Which biaxial strain in the (001) plane gives SrZrZn4Sb4 (P2/m) the wanted density

For SrZrZn4Sb4 (P2/m), the biaxial strain in the (001) plane is sought that brings the density to 6.05 g/cm³, within 0.01 g/cm³, using PET-OMat-S calculations in UPET 0.3.1. Calculations are available only at -1.5, 0, +1.5 and +3 %.

The first run, at 0 %, gives 6.03 g/cm³.

The current value is too low, and stretching a crystal usually lowers its density. This points to -1.5 % as the next setting. It gives 6.08 g/cm³.

No setting meets the tolerance. The results for -1.5 % and 0 % bracket the target of 6.05 g/cm³, but neither lies within tolerance. The closest is 0 %, at 6.03 g/cm³. A straight line between the two results reaches 6.05 g/cm³ at about -0.6 %.